### A target mean nearest-neighbour distance among crystals of space group P4/mmm

The question now is which of 10 crystals of space group P4/mmm has a mean nearest-neighbour distance of 2.818 Å, to within 0.010 Å. I calculate the mean nearest-neighbour distance with PET-MAD-S 1.6 in UPET, one candidate at a time. For every candidate the mean atomic mass is known in advance, as the following table shows.

| candidate | mean atomic mass (u) |
|---|---|
| TiTaNbAl5 | 57.08 |
| TiTaRu2 | 107.74 |
| YH2F | 27.48 |
| NbRu2Mo | 97.75 |
| Rb2SnPbI6 | 125.82 |
| BaNa4S2I2 | 60.80 |
| TiRu2W | 108.46 |
| Sc2AlGaP4 | 38.81 |
| HgPbTeS | 141.86 |
| Sn3PbSeS3 | 92.31 |

Earlier results tell me that, for crystals of space group P4/mmm, the mean nearest-neighbour distance mostly follows the mean atomic mass. This guides which candidate I try next.

Starting with Sn3PbSeS3, I get 2.959 Å. The result is too high. The next candidate should have a lower mean atomic mass, so I take BaNa4S2I2, with 60.80 u, and obtain 2.893 Å. Too high, then. I move to TiTaNbAl5, whose mean atomic mass is lower at 57.08 u, and get 2.789 Å. I was aiming for 2.818 Å. By the guiding rule and what I have computed, the mean atomic mass of the crystal I am after should lie between 57.08 u and 60.80 u. None of the remaining candidates sits in that interval, so I end the search. The closest was TiTaNbAl5, at 2.789 Å.